Searching crystals of space group R3m for a target net spin moment per atom

Among 9 crystals of space group R3m, the question is which has a net spin moment per atom of 0.362 μB, within 0.040 μB. To answer it, candidates are calculated in turn with LDA in FLEUR. The crystal structures were relaxed beforehand with PBEsol, a different method from the one used for the values here. Values of the density of states near the Fermi level for all candidates, known from earlier calculations, are given here.

```
candidate,DOS within 0.2 eV of the Fermi level (states/eV per atom)
CrAgTe2,0.21
HfCrCN,0.75
CdCoS2,0.70
TiCrCN,0.74
MnHgSeS,0.53
Mn2NiCuSb2,0.47
CdCoTe2,0.91
CdCoSe2,0.79
Mn2NiAuSb2,0.38
```

Within crystals of space group R3m, the net spin moment per atom has mostly been smaller where the density of states near the Fermi level is higher, according to earlier results. This rule, limited to crystals of space group R3m, steers the choice of candidates.

1. The first candidate is Mn2NiAuSb2, with a net spin moment per atom of 1.450 μB.
2. The value is too high. A higher density of states near the Fermi level should help, so CdCoSe2 (0.79 states/eV per atom) is next. Its result is 0.430 μB.
3. Since the result lies above the target, we turn to a crystal with a higher density of states near the Fermi level. This is CdCoTe2, at 0.91 states/eV per atom, and it gives 0.331 μB.

This crystal meets the target of 0.362 μB, and the search stops after three runs.